Which biaxial strain in the (11-20) plane yields the wanted in-plane stress in LiF (wurtzite)

Which biaxial strain in the (11-20) plane gives LiF (wurtzite) an in-plane stress of −1.02 GPa? A deviation of up to 0.10 GPa is accepted. The in-plane stress is calculated with WC in GPAW. Only -2, -1, +1 and +2 % are open to calculation.

The first run, at −1 %, gives −0.57 GPa. So far the result is too high. We know that more stretching needs more tensile stress. That points to −2 %, which gives −1.01 GPa. This is within the tolerance. The search ends.